We want the ionisation energy of CuAsS (Pnma) to be 4.130 eV, within 0.010 eV, and vary the thickness of a film with (100) faces to get there. The calculations use BLYP in VASP. Before these calculations, the structures had been relaxed with r2SCAN. Only the following settings can be run: 5.6, 11.3, 16.9 and 22.5 Å.

At 16.9 Å the result is 4.093 eV. The value is below the target. With a single point the direction is not yet known, so we try 5.6 Å next and get 4.309 eV. The runs at 5.6 Å and 16.9 Å lie on either side of the target. We choose 11.3 Å between them and obtain 4.136 eV. With this, the target 4.130 eV is met within the tolerance. The search is complete.